The question here: at what biaxial strain in the (010) plane does the band gap of Sc2AlGaO6 (Cm) reach 2.691 eV, within 0.020 eV? We answer it with PBE calculations in VASP 6.6.1. Keep in mind that the runs are limited to -2.4, -1.2, 0, +1.2 and +2.4 %.

We start at 0 % and get 2.774 eV. Too high so far. A second run at +1.2 %, to learn the direction, gives 2.685 eV. This is within the tolerance, and no further runs are needed.